In this example we search 12 crystals that contain lead for a minimum direct gap of 1.86 eV, allowing 0.09 eV, and we calculate the minimum direct gap of one candidate at a time with LDA in SIESTA. All crystal structures had first been relaxed with PBEsol, and the calculations were then carried out on those structures. The table below lists the mean atomic mass of every candidate, which is known in advance.

```json
[
  {"candidate": "Ba2PbO4", "structure": "I4/mmm", "mean atomic mass (u)": 78},
  {"candidate": "ZrHfPb2O6", "structure": "Pmm2", "mean atomic mass (u)": 78},
  {"candidate": "PbCO3", "structure": "Pnma", "mean atomic mass (u)": 53},
  {"candidate": "Hf2Pb3S7", "structure": "I4/mmm", "mean atomic mass (u)": 100},
  {"candidate": "CaPb3Se2S2", "structure": "P4/mmm", "mean atomic mass (u)": 110},
  {"candidate": "Pb5SeS4", "structure": "R-3m", "mean atomic mass (u)": 124},
  {"candidate": "MgPbSeS", "structure": "Pmm2", "mean atomic mass (u)": 86},
  {"candidate": "ZrTiPb2O6", "structure": "I4mm", "mean atomic mass (u)": 65},
  {"candidate": "Cs2Pb2BrCl5", "structure": "Cmmm", "mean atomic mass (u)": 94},
  {"candidate": "Ba4HfSnPb2O12", "structure": "P4/mmm", "mean atomic mass (u)": 73},
  {"candidate": "ZrTiPb2O6", "structure": "Pmm2", "mean atomic mass (u)": 65},
  {"candidate": "TiSnPb2O6", "structure": "P4/mmm", "mean atomic mass (u)": 68}
]
```

Since earlier results for crystals that contain lead mostly pair a higher mean atomic mass with a smaller minimum direct gap, we can use the mean atomic mass to steer the search among these candidates.

We start with Ba4HfSnPb2O12, whose minimum direct gap comes out as 0.35 eV.

As the last result is too low, we pick PbCO3, whose mean atomic mass of 53 u is lower, and find 3.21 eV.

Since the result is too high, ZrTiPb2O6 (I4mm) comes next. Its mean atomic mass of 65 u is higher. The calculation gives 2.54 eV.

This is too high, so a crystal with a higher mean atomic mass is chosen next: TiSnPb2O6, with a mean atomic mass of 68 u. It gives 1.79 eV.

This crystal thus meets the target of 1.86 eV within the tolerance, and the search is complete after four runs.